# A target bulk modulus among crystals of space group Cm that contain phosphorus

We search 11 crystals of space group Cm that contain phosphorus for one with a bulk modulus of 68 GPa, within 1 GPa. One candidate at a time is calculated with SevenNet-0 in SevenNet. Earlier calculations give the mean nearest-neighbour distance of each candidate, as listed below.

```
candidate      mean nearest-neighbour distance (Å)
Al6SbAs4P                                    2.451
Al3Ga2As2P3                                  2.399
Al4In4P7N                                    2.325
AlGa4P2N3                                    2.046
Ga5Sb2AsP2                                   2.458
In6Sb2AsP3                                   2.634
In6PN5                                       2.222
AlGaInP3                                     2.410
AlIn5P6                                      2.509
In3SbAsP                                     2.652
Be4Si3GeAs4P4                                2.220
```

To decide which candidate to try, we use what is known about crystals of space group Cm that contain phosphorus. Earlier results show that those with a larger mean nearest-neighbour distance mostly have a lower bulk modulus.

Candidate 1 is Ga5Sb2AsP2, with a calculated bulk modulus of 54 GPa. Too low. Following the rule of thumb, we pick Al4In4P7N, with a smaller mean nearest-neighbour distance of 2.325 Å. The result is 71 GPa. Linear estimate from the last two results: mean nearest-neighbour distance about 2.348 Å. The nearest remaining candidate, Al3Ga2As2P3 at 2.399 Å, gives 79 GPa. For Al3Ga2As2P3, the value went the wrong way, contrary to the rule of thumb. This shows that the mean nearest-neighbour distance is not the only factor. We continue. To lower the result, we choose a larger mean nearest-neighbour distance. The candidate Al6SbAs4P (2.451 Å) gives 68 GPa. This matches the target of 68 GPa within the tolerance, so this crystal is the one we are looking for.